Using PBE in VASP 6.6.1, runs at several settings of the strain along [100] under uniaxial stress are made until the volume per atom of SiGe3O8 (C2) lies within 0.01 Å³ of 15.65 Å³. Calculations are available only at 0, +1, +2 and +3 %.

The search begins at 0 %, with a result of 15.56 Å³. The value so far is too low. Since stretching a crystal usually gives it more volume, the next setting is +1 %, which gives 15.65 Å³. This run is within the tolerance, and the search concludes after two runs.